## Crystals that contain hafnium: screening by band gap

The aim is to find, among 11 crystals that contain hafnium, one with a band gap of 5.1 eV (tolerance 0.2 eV). Candidates are calculated one by one using PBE in ABINIT. The crystal structures had been relaxed beforehand with LDA, not with the method used for these calculations. The table below gives the known mean atomic mass for every candidate.

| candidate | structure | mean atomic mass (u) |
|---|---|---|
| Sr2HfSnO6 | P4/mmm | 56.84 |
| HfO2 | fluorite | 70.16 |
| Hf5GeN8 | Pm | 76.94 |
| HfWSi4 | F222 | 79.11 |
| HfSi2Ge3N8 | C2 | 40.33 |
| HfSi7C8 | P3m1 | 29.45 |
| ZrHfSi2O8 | I-4m2 | 37.82 |
| HfTiTaN3 | P3m1 | 74.89 |
| Hf3Ge3N8 | C2 | 61.82 |
| HfTiWN3 | P3m1 | 75.37 |
| HfO2 | P4_2/nmc | 70.16 |

Earlier work on crystals that contain hafnium suggests that their mean atomic masses and band gaps mostly move in opposite directions, a higher mean atomic mass going with a smaller band gap. That guided the selection here.

A first calculation for HfTiWN3 returns 0.0 eV.

As the result falls short of the target, the next candidate has a lower mean atomic mass. ZrHfSi2O8 (37.82 u) yields 5.0 eV.

This crystal meets the target within the tolerance, and the search finished after two runs.